Problem: from 17 crystals of space group R3m, find a crystal with a minimum direct gap of 1.33 eV (tolerance 0.10 eV). The minimum direct gap is computed with PBEsol in FLEUR for one candidate at a time. The crystal structures were relaxed beforehand with r2SCAN.

The following table gives the known mean atomic mass of every candidate.

| candidate | mean atomic mass (u) |
|---|---|
| KNaNb2O6 | 34.39 |
| ZrSiC2 | 35.83 |
| Mg4Zn3O7 | 28.95 |
| GeSnTeS | 87.75 |
| Al2O3 | 20.39 |
| CaTiO3 | 27.19 |
| Zn3Be2TeS4 | 47.00 |
| AlGaAsP | 50.65 |
| GaBAs2 | 57.59 |
| PbZrO3 | 69.28 |
| GePbTeS | 109.87 |
| GeSnSeS | 75.59 |
| SnPbO3 | 74.78 |
| Hf4NiPt3Ge4 | 137.37 |
| Sc2AlIn2N5 | 41.66 |
| Zn3Cd2Te4Se | 101.03 |
| Ti4NiPt3Ge4 | 93.83 |

For crystals of space group R3m, earlier results suggest that a higher mean atomic mass usually comes with a smaller minimum direct gap, so the choice follows that trend.

The calculation for CaTiO3, the first candidate, gives a minimum direct gap of 2.96 eV.

The value is too high. Moving to a higher mean atomic mass, we calculate GeSnSeS, whose mean atomic mass is 75.59 u, and obtain 0.36 eV.

Linear estimate from the last two results: the target should lie at a mean atomic mass near 57.53 u. The closest remaining candidate is GaBAs2, with 57.59 u. Its result is 0.36 eV.

The last value is too low. Choosing a lower mean atomic mass leads to Mg4Zn3O7, with a mean atomic mass of 28.95 u, which gives 2.34 eV.

The last two points, taken on a straight line, give about 43.56 u as the mean atomic mass for the target. The nearest remaining crystal is Sc2AlIn2N5, at 41.66 u, and it yields 1.48 eV.

From a linear estimate, the target corresponds to a mean atomic mass of roughly 43.88 u. We therefore calculate Zn3Be2TeS4, whose mean atomic mass of 47.00 u is nearest to this, and obtain 1.33 eV.

Its result lies within the tolerance, so this is the crystal that was looked for.